### Screening crystals of space group P4/mmm for a target bulk modulus

We sought, among 11 crystals of space group P4/mmm, a crystal with a bulk modulus of 70.0 GPa to within 5.0 GPa. Candidates were calculated one after another with PBE using the unnamed code.

The following table gives the mean nearest-neighbour distance of the candidates, taken from earlier calculations.

| candidate | mean nearest-neighbour distance (Å) |
|---|---|
| KLaNb2O6 | 2.18 |
| ScTaCo2 | 2.66 |
| SrCaSn2O6 | 2.21 |
| WSiGe | 2.65 |
| BaNb2PbO6 | 2.22 |
| Ba2ZrNbO6 | 2.24 |
| BaSc4Si3 | 2.85 |
| In2TeSe | 3.05 |
| K2IrMoO6 | 2.11 |
| ScHfN2 | 2.26 |
| CdHgS2 | 2.76 |

Earlier results establish a tendency within crystals of space group P4/mmm: those with a larger mean nearest-neighbour distance mostly have a lower bulk modulus. The candidates were chosen with this in mind. The calculation for Ba2ZrNbO6, taken first, gives 158.1 GPa. As the result exceeds the target, we turned to a crystal with a larger mean nearest-neighbour distance, namely CdHgS2 (2.76 Å), which yields 69.5 GPa. This crystal thus satisfies the target of 70.0 GPa within the tolerance and is the one sought.